At which biaxial strain in the (0001) plane does the volume per atom of ZrPCl (P3m1) come to 22.40 Å³, within 0.08 Å³? Calculations with LDA in the unnamed code answer this. The settings that can be run are -2.4, -1.2, 0, +1.2 and +2.4 %, and nothing in between.

We start at 0 % and obtain 22.01 Å³. So far the result is too low, and it is known that stretching a crystal usually gives it more volume. The search therefore continues with +1.2 % and obtains 22.43 Å³. That is close enough to 22.40 Å³ to lie within the tolerance, so the search stops after two runs. Exactly 22.40 Å³ corresponds, by interpolation between the runs, to about +1.11 %.